The strain normal to the plane of MgZnSiO4 (Imma) is to be brought to -0.925 %, within 0.200 %, by choosing the biaxial strain in the (001) plane. Each run is a PBEsol calculation in VASP 6.6.1. We may carry out runs at -1.6, -0.8, +0.8 and +1.6 % and at no intermediate or additional settings.

A first calculation at +1.6 % yields -1.766 %.

The current result is too low. Given that a crystal that is stretched in a plane usually gets thinner across it, -0.8 % is the sensible next choice, and it yields 0.879 %.

A linear estimate from the last two runs puts the target near +0.84 %. We take the closest setting, +0.8 %, and obtain -0.882 %.

The result agrees with the target of -0.925 % within the tolerance, so no further runs are needed.